We want to find the pressure at which SrS (rock salt) has a minimum direct gap of 4.01 eV, allowing 0.01 eV either way. Each run is a calculation with HSE06@PBE in GPAW 26.7.0. The geometry of each crystal comes from an earlier relaxation with r2SCAN, a separate method. Runs are available at 0, 1.5, 3 and 6 GPa and at no other settings.

Starting at 0 GPa, the calculation returns 4.06 eV. The value from the first run, made at the end of the range, is too high. The remaining settings all lie on one side, so 3 GPa comes next. It yields 3.96 eV. From a linear estimate through the last two runs we get about 1.5 GPa, so we run at the nearest available setting, 1.5 GPa. It gives 4.01 eV. That result is close enough to 4.01 eV, and we can stop.